**Finding the thickness of a film with (11-20) faces that gives AlInBiAs (R3m) a target ionisation energy**

The question here is at which thickness of a film with (11-20) faces the ionisation energy of AlInBiAs (R3m) reaches 4.69 eV, within 0.01 eV, and we answer it with r2SCAN calculations in the unnamed plane-wave code. The settings open to us are 6.7, 11.2, 15.6 and 20.1 Å, and no runs are possible in between.

A first run at 15.6 Å comes out at 4.73 eV. The value is too high, and one run cannot show which direction helps, so we add a run at 11.2 Å, giving 4.78 eV. Since the last step took us further from the target, the next run is at 20.1 Å, on the opposite side, and gives 4.69 eV. This is within the tolerance, so 20.1 Å is the answer, with a value of 4.69 eV.